For Co3NiIr2 (C2/m), we want to find the strain along [001] under uniaxial stress at which the maximum atomic spin moment comes to 1.626 μB, within 0.008 μB. We answer this with calculations using PBEsol in GPAW 26.7.0. Before we look for an answer, keep in mind that calculations can only be run at a fixed set of settings, namely -1.2, 0, +1.2 and +2.4 %.

The first run, at 0 %, gives 1.571 μB. This is too low. From one run alone we cannot tell which way to move, so a second run is made at +2.4 %. It gives 1.646 μB.

If we draw a straight line through the last two results, it meets the target at roughly +1.8 %. We take the closest available setting, +1.2 %, and get 1.608 μB. Here no available setting gives the target. The neighbouring settings +1.2 % and +2.4 % give results on either side of 1.626 μB, yet both fall outside the tolerance. The nearest result comes from +1.2 %, which gives 1.608 μB. If we draw a straight line between the two results, it meets the target at about +1.8 %.